### Which biaxial strain in the (0001) plane brings Mg2Cd2TeSe3 (P3m1) to the desired mean nearest-neighbour distance

Using PBE in VASP 6.6.1, I searched for the biaxial strain in the (0001) plane at which the mean nearest-neighbour distance of Mg2Cd2TeSe3 (P3m1) equals 2.654 Å, within a tolerance of 0.001 Å. Runs are possible only at the following settings: 0, +1.2, +2.4 and +3.6 %.

I began at +2.4 %, which gave 2.661 Å. With the result too high, I relied on the fact that stretching a crystal usually moves its atoms apart. That points towards 0 %, which gave 2.650 Å.

On a straight line through the two latest runs, the target falls at about +0.9 %. The run at +1.2 %, the closest available, gave 2.656 Å. The search ends without a suitable setting. Between the neighbouring settings 0 % and +1.2 %, the results enclose 2.654 Å, yet both fall outside the tolerance. The nearest is +1.2 %, at 2.656 Å, and linear interpolation places the target at roughly +0.8 %.

Below is a table of all the runs mentioned, kept in their original order.

\begin{tabular}{lr}
\hline
strain (\%) & mean nearest-neighbour distance (Å) \\
\hline
2.4 & 2.661 \\
0 & 2.650 \\
1.2 & 2.656 \\
\hline
\end{tabular}